We want to find the biaxial strain in the (100) plane at which ZnAgPt2 (Pmmm) has a strain normal to the plane of 0.967 %, give or take 0.200 %. To find it, we run PBEsol in the unnamed plane-wave code. Runs exist for -2, -1, +1 and +2 %. Those are the only settings we can pick from.

The first run, at -2 %, gives 2.198 %. The value so far is too high. We know that a crystal that is stretched in a plane usually gets thinner across it, so the next setting should lie on the side that corrects this. That points to -1 %, which gives 1.018 %. So the result falls within the tolerance, and the search is finished after two runs.